Candidates: 16 crystals of four elements. Wanted: a maximum zone-centre phonon frequency without LO shift of 731.52 cm⁻¹, tolerance 20.00 cm⁻¹. The maximum zone-centre phonon frequency without LO shift is computed candidate by candidate with MACE-MPA-0 in MACE. Table of volumes per atom, one per candidate, from earlier calculations:

```
candidate,structure,volume per atom (Å³)
Na2TaNbO6,Pmm2,12.90
KLi2AuO2,Imm2,16.24
Zr2FeBiTe2,P-4m2,22.98
RbInPdO3,Imm2,14.91
Ba2ZrTiS6,Fm-3m,24.02
Cd3Hg3Te5S,Pmmm,28.17
NiAuPdSn,P3m1,18.96
Na2SnPbO4,P-6m2,16.23
Zn2CdGeO4,Pm,13.63
ZrMoCS,P-6m2,13.98
ScGaCu2O4,C2/m,12.30
TiNbSi2Ge2,F222,15.30
Fe3Ni2IrB6,Amm2,8.32
SrSn2PbO6,I-42m,13.83
Ti12In2SiSn,P-6m2,17.37
Zn2CdCu2O5,R3m,12.97
```

For crystals of four elements, earlier results link volume per atom and maximum zone-centre phonon frequency without LO shift. A larger volume per atom mostly means a lower maximum zone-centre phonon frequency without LO shift. The next candidate is chosen on that basis. First: NiAuPdSn. Result: 217.40 cm⁻¹. That is too low. Next comes a crystal with a smaller volume per atom: ScGaCu2O4, at 12.30 Å³. It gives 647.09 cm⁻¹. Too low. So the next pick has a smaller volume per atom. Fe3Ni2IrB6, with 8.32 Å³, gives 723.16 cm⁻¹. This is the crystal the search was for. The search ends.